Among 11 point defects in crystals that contain sulfur, one is sought whose change in volume per atom equals 1.265 % to within 0.200 %. Calculations with PBEsol in VASP are made for a single candidate at a time. Earlier calculations give the following values of distance to the site's neighbours for the candidates.

\begin{tabular}{lrrr}
\hline
candidate & crystal structure & defect & mean distance to neighbours (Å) \\
\hline
MgCd2S3 & P3m1 & Cl-doped, cell of 24 atoms & 2.712 \\
Mg2ZnCdS4 & Pm & P-doped, cell of 32 atoms & 2.479 \\
KCu4S3 & P4/mmm & I-doped, cell of 32 atoms & 2.833 \\
SnPb3S4 & P4/mmm & 12.5\% Bi & 3.033 \\
Zn5TeS4 & R3m & P-doped, cell of 30 atoms & 2.281 \\
Ga2CuAsS2 & I-4m2 & Zn-doped, cell of 30 atoms & 2.370 \\
CdS & zinc blende & Ti-doped, cell of 32 atoms & 2.396 \\
Na6S5O & P3 & Sr-doped, cell of 36 atoms & 2.393 \\
Mg3SeS2 & P3m1 & In-doped, cell of 24 atoms & 2.674 \\
Mg5SeS4 & I-4m2 & 12.5\% P & 2.525 \\
ReMoTe2S2 & Imm2 & 12.5\% P & 2.372 \\
\hline
\end{tabular}

Previous results show a tendency, within point defects in crystals that contain sulfur, for a larger distance to the site's neighbours to go with a larger change in volume per atom. This informs the order in which candidates are examined. Starting with Ti-doped CdS gives a change in volume per atom of -0.515 %. This is too low, so a crystal with a larger distance to the site's neighbours comes next: Cl-doped MgCd2S3, whose distance to the site's neighbours is 2.712 Å. It gives 2.742 %. Drawing a straight line through the two latest results gives a distance to the site's neighbours of about 2.569 Å. Mg5SeS4 with 12.5% P, with 2.525 Å, is the nearest of those remaining and gives 1.296 %. This crystal is therefore the one being looked for.